### Finding the strain along [010] under uniaxial stress at which Al3GaAs2P2 (Pm) reaches a target band gap

The aim is to find the strain along [010] under uniaxial stress at which Al3GaAs2P2 (Pm) has a band gap of 1.651 eV, within 0.020 eV. Each run is an HSE06@PBE calculation in GPAW. Structure relaxation was done separately, with r2SCAN, before these calculations. The choice of setting is restricted to -4.5, -3, -1.5 and 0 %.

The search begins at 0 %, which gives 2.107 eV. The value from the first run, taken at a range limit, exceeds the target. The search continues on the one open side with -1.5 %, which gives 1.972 eV.

A linear estimate from the last two runs puts the target near -5.1 %. The next run is at -4.5 %, the closest setting available, and gives 1.639 eV. That meets the target of 1.651 eV. Search complete.